### Finding a set substitution energy among point defects in crystals that contain silicon

Aim: find which of 10 point defects in crystals that contain silicon has a substitution energy of 0.755 eV, within 0.040 eV. The substitution energy is calculated with PET-OMAD-S in UPET 0.3.1, one candidate at a time. Table: distance to the site's neighbours for each candidate, from earlier calculations.

| candidate | crystal structure | defect | mean distance to neighbours (Å) |
|---|---|---|---|
| Pt4Si3Ge | Pm | Cu-doped, cell of 32 atoms | 2.640 |
| Si4GeSn3 | P-43m | Sb-doped, cell of 32 atoms | 2.635 |
| SiSn | R3m | Ge-doped, cell of 30 atoms | 2.635 |
| Si3GeSnC3 | P3m1 | P-doped, cell of 32 atoms | 1.807 |
| RuSi | P2_13 | Ge-doped, cell of 32 atoms | 2.726 |
| Si2Ge2SnC | P3m1 | P-doped, cell of 24 atoms | 2.255 |
| Si15Ge | Amm2 | P-doped, cell of 32 atoms | 2.340 |
| VCoSi | I-4m2 | Ta-doped, −1% biaxial strain in the (001) plane, cell of 24 atoms | 2.369 |
| MgCu2SiS4 | Pmn2_1 | Ge-doped, cell of 32 atoms | 2.243 |
| Hf2SiAs3 | P-4m2 | Pb-doped, cell of 24 atoms | 2.785 |

The choice uses a trend seen before in point defects in crystals that contain silicon. Crystals of this kind with a larger distance to the site's neighbours mostly have a higher substitution energy. First candidate: Pb-doped Hf2SiAs3. Its substitution energy comes out at 2.366 eV. The last result is too high, so the search moves to a smaller distance to the site's neighbours. P-doped Si2Ge2SnC (2.255 Å) gives -1.264 eV. Below the target. Next candidate: Ge-doped RuSi, with a larger distance to the site's neighbours of 2.726 Å. Result: 0.832 eV. A straight line through the last two results puts the target at a distance to the site's neighbours of about 2.709 Å. Closest among those left is Cu-doped Pt4Si3Ge (2.640 Å), which gives 0.730 eV. This is the crystal we were looking for. No further candidate is needed.